The aim is a volume per atom of 20.945 Å³ for GeSn (I-4m2), within 0.080 Å³. The pressure required is searched for with PBEsol in VASP 6.6.1. No settings other than 0, 2, 4 and 6 GPa were considered in the runs.

At 4 GPa, the first run yields 21.420 Å³. The result is too high, and pressure lowers the volume per atom. The next setting is therefore 6 GPa, for which 20.943 Å³ is obtained. This is within the tolerance, and the search is ended.